Goal: a volume per atom of 13.625 Å³ ± 0.010 Å³ for V2FeAuO7 (C2), by varying the biaxial strain in the (001) plane. Calculations: PET-OMat-S, UPET 0.3.1. The available settings are 0, +0.5, +1 and +1.5 %, and no others.

At +1 %: 13.709 Å³.

So far the value is too high, and stretching a crystal usually gives it more volume. This points to +0.5 %, giving 13.629 Å³. The result is close enough to 13.625 Å³, so the search is complete after two runs.